At which biaxial strain in the (10-10) plane does the density of Mg (hcp) reach 1.728 g/cm³, within 0.004 g/cm³? We answer this with EAM calculations in LAMMPS 22 Jul 2025. We can run the calculation only at 0, +1.5, +3 and +4.5 %.

A first calculation at +4.5 % returns 1.672 g/cm³. So far the value is too low. Given that stretching a crystal usually lowers its density, the search turns to +1.5 %, where the calculation yields 1.728 g/cm³. This meets the target 1.728 g/cm³ within the tolerance and ends the search after two runs.